Using PBE in VASP, we calculate the density of 9 crystals of space group R3m that contain nitrogen one by one until a value of 7.617 g/cm³, within 0.300 g/cm³, turns up. Below, each candidate appears with its mean atomic mass, which is already known.

\begin{tabular}{lr}
\hline
candidate & mean atomic mass (u) \\
\hline
B4AsPN2 & 22.1 \\
B5P4N & 19.2 \\
Zr3Ti4N7 & 40.2 \\
YSc2AlN4 & 32.7 \\
Zr2Hf3C2N3 & 78.4 \\
NaCNO & 16.3 \\
Ti5V2C2N5 & 31.1 \\
HfTi2V2N5 & 44.6 \\
Zr2Hf3CN4 & 78.6 \\
\hline
\end{tabular}

Among crystals of space group R3m that contain nitrogen, a higher mean atomic mass has mostly gone with a higher density in earlier results, and this guides which candidate we try.

The calculation for Zr2Hf3C2N3, our first candidate, gives a density of 10.638 g/cm³.

The last value is too high. A lower mean atomic mass points to HfTi2V2N5, at 44.6 u, which gives 7.649 g/cm³.

This is the crystal we were looking for, so the search ends here.